Let us find the thickness of a film with (11-20) faces at which Al2PN (P3m1) reaches a minimum direct gap of 1.6 eV, to within 0.1 eV. We try settings one at a time, calculating each with VASP at the PBE level. Keep in mind that results can be obtained for 5.2, 8.7, 12.2 and 15.7 Å only, so those are the settings we can check.

We start at 8.7 Å. The result is 1.1 eV. Since the result is too low and one point says nothing about the trend, we also try 15.7 Å. This gives 0.5 eV. We went the wrong way. Switching to 5.2 Å, on the opposite side, gives 1.6 eV. This meets the target of 1.6 eV within the tolerance, which took three runs in all.